The share of Al replaced by B at which AlGaAsN (P3m1) reaches a target lattice parameter a

To find where the lattice parameter a of AlGaAsN (P3m1) equals 3.5552 Å within 0.0100 Å, we vary the share of Al replaced by B and calculate each setting with PET-OMat-S in UPET 0.3.1. We compute this quantity only at 0, 25, 50, 75 and 100 %.

The search begins at 50 %, which yields 3.4738 Å. A second run at 25 % gives 3.5596 Å. It is needed because the first value is too low and one run does not show which way to move. This run satisfies the tolerance and completes the search. The runs, interpolated, reach precisely 3.5552 Å at approximately 26.3 %.